How the pressure sets the volume per atom of GaInTe2 (I222)

The aim here is to find the pressure at which GaInTe2 (I222) has a volume per atom of 28.907 Å³, give or take 0.100 Å³, using calculations with r2SCAN in VASP. The calculations can only be run at a fixed set of settings, however: 0, 0.5, 1 and 2 GPa.

At 1 GPa, the starting point, the result is 29.852 Å³.

Because pressure lowers the volume per atom, a value that is too high points towards 2 GPa. Running that setting yields 28.872 Å³. Close enough to the target of 28.907 Å³, that result ends the search.